Finding a target in-plane stress for Co (fcc) by varying the biaxial strain in the (001) plane

At which biaxial strain in the (001) plane does the in-plane stress of Co (fcc) reach -3.597 GPa, within 0.600 GPa? We answer this with calculations using PBE in GPAW. Runs are available at -2.4, -1.2, +1.2 and +2.4 % and at no other settings.

We start at -2.4 % and get -7.440 GPa.

The result is too low, and more stretching needs more tensile stress. Following that, we choose -1.2 % for the next run and obtain -3.458 GPa.

That result is close enough to -3.597 GPa, and we can stop.

An interpolation between the runs puts the exact target of -3.597 GPa at about -1.24 %.